Controlling the lattice parameter b of AlIn3P4 (Amm2) with the share of In replaced by Ga

The question here is at which share of In replaced by Ga the lattice parameter b of AlIn3P4 (Amm2) comes to 7.8354 Å, to within 0.0200 Å. Calculations with PBEsol in VASP are used to find it. Keep in mind that runs are possible at 0, 33.3, 66.7 and 100 % and at no other settings.

We start with 33.3 % and obtain 8.0244 Å. The value is above the target. With only one run we cannot yet tell the direction, so we try 66.7 % next, which gives 7.8483 Å. This is within the tolerance, so the search ends here.